We want to find the biaxial strain in the (11-20) plane at which SrTiO3 (R3m) has a density of 4.95 g/cm³, within 0.01 g/cm³. To find it, we use calculations with rev-vdW-DF2, carried out in CP2K. Calculations are available only at the following settings: 0, +0.75, +1.5 and +2.25 %.

At 0 %, the first calculation gives 5.01 g/cm³. The value so far is too high. Since stretching a crystal usually lowers its density, the next setting should lie on the side this indicates, so we try +1.5 %. It gives 4.90 g/cm³.

Taking the last two runs and joining them with a straight line, we expect the target at roughly +0.82 %. The closest available setting, +0.75 %, gives 4.95 g/cm³. The search therefore ends after three runs, since the result is within the tolerance.